Which strain along [0001] under uniaxial stress gives Co3Pd (P-3m1) a volume per atom of 12.259 Å³, within 0.020 Å³? Each run is a PET-OMat-S calculation in UPET. Calculations can be done at -3, -1.5, 0, +1.5 and +3 % only.

Initial setting 0 % gives 12.152 Å³.

The last result is too low, and stretching a crystal usually gives it more volume. The next run therefore uses +1.5 % and gives 12.247 Å³.

That is near enough to 12.259 Å³, so the search ends after two runs.